Using VASP 6.6.1 and PBE, we search for the biaxial strain in the (0001) plane at which MgAl2O4 (R3m) reaches a volume per atom of 9.57 Å³ within 0.02 Å³. Calculations are available only at the following settings: -1.5, -1, -0.5 and 0 %.

At 0 %, the first result is 9.67 Å³.

So far the result is too high. We know that stretching a crystal usually gives it more volume. Following that, the next run uses -0.5 % and yields 9.60 Å³.

Still short of the target, so we continue to -1 %, which gives 9.52 Å³.

Between the neighbouring settings -1 % and -0.5 % lies the target, 9.57 Å³, but neither result is within the tolerance. The search therefore ends without a match. The closest is -0.5 %, giving 9.60 Å³. Interpolating in a straight line gives about -0.69 %.